## Screening of crystals of space group I4mm that contain chlorine for a target volume per atom

Calculations with PBEsol in VASP are used to find, among 9 crystals of space group I4mm that contain chlorine, a crystal whose volume per atom equals 20.3 Å³ to within 0.5 Å³. Only one candidate is calculated at a time.

The table below summarizes the mean atomic mass of each candidate, which does not need to be calculated.

```json
[
  {"candidate": "Cs2SnBr5Cl", "mean atomic mass (u)": 91.1},
  {"candidate": "CaPCl", "mean atomic mass (u)": 35.5},
  {"candidate": "Rb2SnI4BrCl", "mean atomic mass (u)": 101.4},
  {"candidate": "Cs2SnI4BrCl", "mean atomic mass (u)": 111.9},
  {"candidate": "Cs2TeBrCl5", "mean atomic mass (u)": 72.3},
  {"candidate": "Sr4H4Br3Cl", "mean atomic mass (u)": 52.5},
  {"candidate": "K2SnI4BrCl", "mean atomic mass (u)": 91.1},
  {"candidate": "Cs2NaLaBr5Cl", "mean atomic mass (u)": 86.3},
  {"candidate": "Rb2SnI5Cl", "mean atomic mass (u)": 106.6}
]
```

The choice of the next candidate was guided by earlier results for crystals of space group I4mm that contain chlorine, according to which the volume per atom mostly rises with the mean atomic mass. The first candidate is Cs2SnI4BrCl, for which a volume per atom of 40.2 Å³ is obtained. With the result above the target, Sr4H4Br3Cl is selected next for its lower mean atomic mass of 52.5 u. This yields 20.4 Å³. This is within the tolerance of the target, 20.3 Å³, and this crystal is therefore identified as the one sought. The search ended after two runs.